We search 16 crystals that contain germanium for a mean nearest-neighbour distance of 3.2337 Å, within 0.0400 Å. Each candidate is calculated in turn with AM05 in SIESTA.

Each candidate is listed below with its known mean atomic mass.

```
candidate,mean atomic mass (u)
SiGe4Sn5 (R3m),91.22
Si6Ge3SnC4 (R3m),39.51
HfNb2GeO8 (Cm),47.08
SiGe8SnC2 (Cm),62.65
Li4SiGeS6 (P1),26.74
ZnGeN2 (Pmc2_1),41.51
HfSi2GeO8 (Cm),36.27
Zr2SiGeO8 (I-4),34.26
VGaGe (Fdd2),64.43
SiGe7 (P-43m),67.06
MgCu2Ge (Heusler),56.01
Ta2NbWGe8 (Pmmm),101.64
GeNi2O4 (I-42m),36.29
SiGe (R3m),50.36
Si5Ge2Sn (Cm),50.55
GaIn10Ge (C2),107.55
```

In earlier results for crystals that contain germanium, the mean atomic mass and the mean nearest-neighbour distance mostly rise together. A higher mean atomic mass thus points to a larger mean nearest-neighbour distance. This guides the choice. The first candidate is GeNi2O4. Its mean nearest-neighbour distance comes out at 1.8328 Å. Since the result is too low, GaIn10Ge comes next. Its mean atomic mass of 107.55 u is higher. The calculation gives 3.2073 Å. This meets the target of 3.2337 Å, so the search ends here.